**Finding the biaxial strain in the (001) plane that gives ZnSiN2 (Pna2_1) the wanted band gap**

At what biaxial strain in the (001) plane does the band gap of ZnSiN2 (Pna2_1) come to 3.78 eV, within 0.01 eV? This is settled by calculations with GPAW 26.7.0 using r2SCAN. Calculations are available only at -0.5, 0, +0.5 and +1 %, so the answer has to be drawn from these settings.

The opening run is made at 0 % and returns 3.96 eV. Being too high, the value calls for a second run to find the direction, and at -0.5 % this yields 4.04 eV. The last two results, joined by a straight line, point to a setting of about +1.12 %. The nearest one, +1 %, gives 3.79 eV. This lies within the tolerance, and the search ended there.